On finding a specified maximum zone-centre phonon frequency without LO shift among crystals that contain lead

Among 10 crystals that contain lead, we seek a crystal whose maximum zone-centre phonon frequency without LO shift equals 162.27 cm⁻¹ to within 30.00 cm⁻¹. Candidates are calculated one after the other with WC, using SIESTA 5.4.2. Known values of the mean atomic mass for the candidates are as follows.

| candidate | mean atomic mass (u) |
|---|---|
| Pb2SO (Pmma) | 115.61 |
| In3Pb (Cmmm) | 137.91 |
| Hg2PbTeSe2 (Immm) | 148.99 |
| Li2PbO2 (C2/c) | 50.62 |
| ZnPbS2 (R-3m) | 84.17 |
| SnPb3O (Pm-3m) | 151.26 |
| Ba2TiPbO6 (Fm-3m) | 62.57 |
| PbTe (rock salt) | 167.40 |
| PbZrO3 (P4mm) | 69.28 |
| BaPbCl6 (R-3m) | 69.65 |

For crystals that contain lead, previous calculations indicate that the maximum zone-centre phonon frequency without LO shift is mostly lower where the mean atomic mass is higher. The candidates are selected on this basis. The first candidate is Ba2TiPbO6, whose maximum zone-centre phonon frequency without LO shift comes out as 739.97 cm⁻¹. This is too high, so a crystal with a higher mean atomic mass is taken next: PbTe, with a mean atomic mass of 167.40 u. It gives 52.09 cm⁻¹. A straight line through the two latest results reaches the target at a mean atomic mass near 150.61 u. With 151.26 u, SnPb3O is the nearest remaining candidate and gives 162.90 cm⁻¹. The crystal thus meets the target of 162.27 cm⁻¹, and no further candidate is examined.